Let's find which share of Ge replaced by Si brings the longitudinal speed of sound of Ge (diamond) to 8.49 km/s, within 0.20 km/s. The calculations use Tersoff in LAMMPS 22 Jul 2025. The set of possible runs is limited to 0, 37.5, 50, 87.5 and 100 %.

Our first setting is 50 %, and it gives 6.42 km/s. That's too low, but one run doesn't tell us which way to go, so we try 37.5 % next. It gives 6.10 km/s. Since the step went the wrong way, the next run goes to the other side, at 100 %, and gives 8.46 km/s. That meets the target of 8.49 km/s within the tolerance. The search took three runs in total.